At which pressure does the volume per atom of In2PTe (Imma) come to 22.246 Å³, within 0.200 Å³? Calculations with PBE+D3(BJ) in VASP 6.6.1 answer this. For this exercise, the available settings are limited to 0, 2, 4, 6 and 8 GPa.

At 0 GPa, the first run gives 25.884 Å³. So far the result is too high, and it is known that pressure lowers the volume per atom. The search therefore continues with 4 GPa and obtains 23.624 Å³. A straight line through the last two runs reaches the target at about 6.4 GPa. The nearest available setting is 6 GPa, which gives 22.870 Å³. From a linear estimate based on the last two runs, the target lies near 7.7 GPa. The closest setting we can use is 8 GPa, giving 22.252 Å³. This meets the target: at 8 GPa the value is 22.252 Å³, close enough to 22.246 Å³, after four runs in total.